Our goal here is a lattice parameter c of 4.503 Å for InN (wurtzite), within 0.050 Å. We vary the share of In replaced by B and calculate each setting with PBEsol in Quantum ESPRESSO 7.5. Here the calculations cover 0, 33.3, 66.7, 83.3 and 100 % and no other settings.

We start at 0 % and get 5.703 Å. Starting at an end of the range, we get a value that is too high. That leaves one direction to search in. 33.3 % comes next and gives 5.001 Å. A straight line through the last two runs hits the target at about 57 %. The nearest setting we can use is 66.7 %, and it gives 4.535 Å. This one lands close enough to 4.503 Å, inside the tolerance, and the search ends.